**Identifying a crystal with the required maximum atomic spin moment among films with (0001) faces**

The aim is to identify which of 9 films with (0001) faces has a maximum atomic spin moment of 2.411 μB, within 0.080 μB. The maximum atomic spin moment is calculated for one candidate at a time, using PBE in FLEUR MaX-R8.1. The geometries were taken from an earlier relaxation carried out with PBEsol.

The density of states near the Fermi level of each candidate is known from earlier calculations and is listed below.

```
candidate        crystal structure                     film  DOS within 0.2 eV of the Fermi level (states/eV per atom)
NiPtRh(0001)                     –  13 Å, Rh at the surface                                                        1.3
Fe3Sn(0001)               P6_3/mmc                    8.5 Å                                                        0.7
FeCoPd(0001)                     –  12 Å, Pd at the surface                                                        0.8
FeCo(0001)                       –   8 Å, Fe at the surface                                                        1.2
FeCoPt(0001)                     –  12 Å, Pt at the surface                                                        0.8
NiPt2(0001)                      –  13 Å, Pt at the surface                                                        1.4
Mn3Ni3Sn2(0001)                  –   8 Å, Ni at the surface                                                        0.8
Fe3Ru2(0001)                     –  10 Å, Ru at the surface                                                        1.2
Ni(0001)                       hcp                   14.1 Å                                                        2.0
```

Among films with (0001) faces, a higher density of states near the Fermi level has mostly been found together with a smaller maximum atomic spin moment in earlier results, and the search is directed accordingly.

The search begins with FeCoPt(0001). Its maximum atomic spin moment is calculated to be 2.659 μB. The target has been exceeded, which calls for a higher density of states near the Fermi level. The next candidate is FeCo(0001), with 1.2 states/eV per atom, and the result is 2.427 μB. This is the crystal that was sought, and the search concludes here.